**Finding the biaxial strain in the (001) plane that gives Sn4Te2SeS (Pm) a chosen band gap**

Which biaxial strain in the (001) plane gives Sn4Te2SeS (Pm) a band gap of 0.498 eV? A deviation of up to 0.006 eV is accepted. The band gap is calculated with PW91 in GPAW. r2SCAN was used for the relaxation that preceded these calculations. Calculations can be done for -0.8, 0, +0.8 and +1.6 % and for no other setting.

A first calculation at 0 % gives 0.585 eV.

This is too high. With a single run the direction is unknown, so we test +1.6 % and get 0.499 eV. That is within the tolerance, so no further run is needed. Total: two runs.